**How the biaxial strain in the (001) plane sets the band gap of BaSrTi2O6 (I4mm)**

To find the biaxial strain in the (001) plane for which the band gap of BaSrTi2O6 (I4mm) equals 2.19 eV within 0.01 eV, we run a series of r2SCAN calculations in GPAW 26.7.0. Runs are only possible at the following settings: -2.4, -1.2, 0, +1.2 and +2.4 %.

We start at 0 %, which gives 2.24 eV.

This is too high, and a single run does not show which way to go, so a second run follows at +2.4 %. It gives 2.09 eV.

A linear estimate through the two most recent results points to about +0.8 %. At +1.2 %, the nearest setting available, we get 2.20 eV.

That is within the tolerance, so the search stops here.

Here are all of the runs from this part, in the order in which they were made.

```
strain (%)  band gap (eV)
0                    2.24
2.4                  2.09
1.2                  2.20
```